**Selecting from crystals that contain gallium a crystal with a chosen formation energy**

The task is to find which of 15 crystals that contain gallium has a formation energy of -1.01 eV/atom, within 0.10 eV/atom. The formation energy is calculated with rSCAN in GPAW, one candidate at a time.

We begin from the volume per atom of the candidates, available from earlier calculations and listed below.

\begin{tabular}{lrr}
\hline
candidate & structure & volume per atom (Å³) \\
\hline
Sc6Ga2O & Fm-3m & 18.54 \\
Ga2SeS & Pmn2\_1 & 24.61 \\
ScGaCu2O4 & P-3m1 & 11.83 \\
LaGa6 & Pm-3m & 28.53 \\
GaBSbP & P3m1 & 19.28 \\
YGaN2 & P-4m2 & 14.67 \\
AlGaCu2O4 & P-3m1 & 10.49 \\
YGaO3 & R-3c & 11.06 \\
Ga2CS & P3m1 & 16.27 \\
Nb6AlGa & Pm-3 & 17.20 \\
LaGaO3 & cubic perovskite & 11.84 \\
GaAuS2 & I-42d & 21.38 \\
Ga2Pt & antifluorite & 17.37 \\
GaP & wurtzite & 20.54 \\
GaBPN & P3m1 & 11.90 \\
\hline
\end{tabular}

Within crystals that contain gallium, earlier results show a larger volume per atom mostly paired with a higher formation energy, and this is what guides the choice here.

We begin with GaP and obtain -0.51 eV/atom. To bring the value down, we move to a smaller volume per atom and take Sc6Ga2O, at 18.54 Å³. The calculation gives -1.06 eV/atom. Its result lies within the tolerance of the target, so this is the crystal sought, found after two runs.